This record follows a search for the strain along [0001] under uniaxial stress that brings the transverse strain of Nb3Co7Mo3 (R3m) to -0.469 %, within 0.050 %. All runs used LDA in VASP. Calculations are available only at the following settings: -2, -1, +1 and +2 %.

The first run, at +1 %, gives -0.253 %. The value so far is too high. Since a crystal that is stretched in one direction usually shrinks across it, the next run moves to +2 %, which gives -0.496 %.

With this result the target of -0.469 % is met, and the search ends. For an exact value of -0.469 %, interpolation between the runs gives about +1.89 %.